Question: which pressure gives CsCdCl3 (cubic perovskite) a density of 4.194 g/cm³, to within 0.008 g/cm³? Runs with GPAW at the r2SCAN level settle it. The calculations are limited to 0, 0.5, 1 and 1.5 GPa.

A first calculation at 0 GPa yields 4.034 g/cm³. Because pressure raises the density, a result that is too low points to 0.5 GPa. That run gives 4.088 g/cm³. From a straight line through the last two runs, the estimate is 1.48 GPa. The run at 1.5 GPa, nearest to it, gives 4.189 g/cm³. The result is within tolerance, which ends the search after three runs.